The task is to identify, from 11 films that contain aluminium, a crystal whose work function equals 4.505 eV within 0.040 eV. I proceed candidate by candidate, calculating the work function with PBEsol in GPAW 26.7.0. I begin with the mean nearest-neighbour distance of the candidates, known from earlier calculations and given in the table below.

```
candidate         crystal structure                    film  mean nearest-neighbour distance (Å)
Al2CuSiN4(11-20)              P-6m2                   7.9 Å                               1.8185
MnAlGe(100)                       –  8 Å, Mn at the surface                               2.4787
AlCo(10-10)                    R-3m                   4.6 Å                               2.3613
Li5Al4(10-10)                 P-3m1                  15.4 Å                               2.6967
AlInCu(110)                    Fmmm                   4.4 Å                               2.5786
ZnAl2(10-10)              CdI2 type                   9.7 Å                               2.6886
AlPb(100)                      C2/m                  15.8 Å                               2.9671
Al3Ir5W2(110)                     –  11 Å, W at the surface                               2.5787
AlCu(010)                    P2_1/m                   6.8 Å                               2.4374
TiAlCoIr(110)                     –  8 Å, Ti at the surface                               2.4965
Al6Ag(100)                     C2/m                  13.0 Å                               2.7466
```

To choose among the candidates, I rely on a trend seen in earlier results for films that contain aluminium: where the mean nearest-neighbour distance is larger, the work function is mostly smaller.

For ZnAl2(10-10), the first candidate, I obtain 4.174 eV.

The result is below the target. Moving to a smaller mean nearest-neighbour distance, I took TiAlCoIr(110), at 2.4965 Å, which gives 4.724 eV.

A straight line through the last two results puts the target at a mean nearest-neighbour distance of about 2.5730 Å. Of the remaining candidates, AlInCu(110) comes nearest, at 2.5786 Å, and it gives 4.320 eV.

In all, I made three runs in this search. On the evidence of those runs and of the rule by which candidates were chosen, the crystal I was seeking should have a mean nearest-neighbour distance between 2.4965 Å and 2.5786 Å, but no candidate left untried lies in that interval. The closest value among my results was 4.320 eV, obtained for AlInCu(110).